The search ran over 12 films that contain phosphorus, looking for a work function of 4.919 eV within 0.030 eV. Candidates were calculated one after another with LDA in VASP 6.6.1.

Here is the mean nearest-neighbour distance for each candidate, as known from earlier calculations.

\begin{tabular}{lrrr}
\hline
candidate & crystal structure & film & mean nearest-neighbour distance (Å) \\
\hline
PdPTe(010) & Cm & 9.1 Å & 2.43 \\
W4P3C(100) & – & 11 Å, C at the surface & 2.32 \\
W4SbP3(100) & – & 11 Å, Sb at the surface & 2.49 \\
Os2P2NCl(010) & Pc & 16.8 Å & 2.06 \\
WP(100) & – & 11 Å, P at the surface & 2.43 \\
WP2(010) & Cmc2\_1 & 5.5 Å & 2.29 \\
GaBP2(11-20) & R3m & 5.2 Å & 1.99 \\
Ga2SbP(11-20) & R3m & 6.1 Å & 2.40 \\
W3Mo3Ge4P2(10-10) & – & 8 Å, P at the surface & 2.47 \\
B3SbAsP(11-20) & P3m1 & 5.1 Å & 1.99 \\
MoP(11-20) & WC type & 9.6 Å & 2.40 \\
Mo3P2C(10-10) & – & 8 Å, C at the surface & 2.27 \\
\hline
\end{tabular}

The choice was guided by earlier results for films that contain phosphorus, where those with a larger mean nearest-neighbour distance mostly had a smaller work function. We picked PdPTe(010) to start with, and it came out at 5.113 eV. To bring the value down, the next pick had a larger mean nearest-neighbour distance. It was W4SbP3(100), whose mean nearest-neighbour distance was 2.49 Å, and the result was 4.912 eV. That matched the target of 4.919 eV, and the search ended after two runs.